I want to know at which biaxial strain in the (100) plane the mean nearest-neighbour distance of RuAs4 (P2_1/c) comes to 2.462 Å, within 0.002 Å. To find out, I run PBE calculations in VASP 6.6.1. The settings at which I am able to carry out runs are -2, -1, 0, +1 and +2 %.

My first run is at 0 %. The result is 2.455 Å. My result is too low at this point. Since stretching a crystal usually moves its atoms apart, the next setting should be +2 %. It gives 2.478 Å. The linear estimate from the last two runs puts the target at about +0.6 %. The nearest setting I can use is +1 %, and there I get 2.466 Å. I have to stop here without a setting that works. The target, 2.462 Å, falls between the results for 0 % and +1 %, and these are adjacent settings. The nearer result belongs to +1 % (2.466 Å). Linear interpolation gives about +0.6 % for the target.